The aim is to find the share of Hf replaced by Zr at which the lattice parameter b of Hf4NbC3N2 (Imm2) reaches 4.57 Å, within 0.01 Å. This is determined from PBEsol calculations in VASP 6.6.1. Only the following settings can be computed: 0, 25, 50, 75 and 100 %.

A first run at 75 % yields 4.55 Å. Too low so far. To find out which way to go, a second run is made at 25 %, with the result 4.53 Å.

Reversing direction, the next run is at 100 % and yields 4.57 Å. The result lies close enough to the target of 4.57 Å, so no further run is needed.